### On the choice of biaxial strain in the (0001) plane for a given volume per atom of Si3Ge3N8 (P-6)

This search seeks the biaxial strain in the (0001) plane for which Si3Ge3N8 (P-6) has a volume per atom of 11.00 Å³, with a tolerance of 0.02 Å³. Each run is a PET-OMAD-S calculation performed in UPET. Within this study, a crystal can be evaluated at -2.25, -1.5, -0.75 and 0 % only.

Starting at 0 %, one obtains 11.38 Å³. So far the value is too high. It is known that stretching a crystal usually gives it more volume. The search therefore moves to -0.75 %, and the result is 11.25 Å³.

A straight line through the last two results reaches the target at about -2.19 %. The nearest available setting, -2.25 %, gives 10.99 Å³. This agrees with the target of 11.00 Å³ within the tolerance, and the search ends after three runs.

The complete set of runs, arranged in the order in which they were made, is given in the table below.

| strain (%) | volume per atom (Å³) |
|---|---|
| 0 | 11.38 |
| -0.75 | 11.25 |
| -2.25 | 10.99 |